At what biaxial strain in the (001) plane does the Fermi velocity of AlCuAgPt (Pmmm) reach 6.675 ×10⁵ m/s, to within 0.020 ×10⁵ m/s? We answer this with calculations using PBE in CP2K 2026.2. We can carry out runs at -1, 0, +1 and +2 % and at no other settings.

Starting at -1 %, we find 7.078 ×10⁵ m/s.

Starting at an end of the range gave a value that was too high. That leaves a single direction to search in, and the next choice is 0 %. It yields 6.931 ×10⁵ m/s.

The last two points, joined by a straight line, reach the target at about +1.7 %. At +2 %, the nearest setting, the result is 6.688 ×10⁵ m/s.

This result lies within the tolerance, which completes the search.

To keep track of the procedure, the table below shows every run in turn, from the first to the last.

| strain (%) | mean Fermi velocity (×10⁵ m/s) |
|---|---|
| -1 | 7.078 |
| 0 | 6.931 |
| 2 | 6.688 |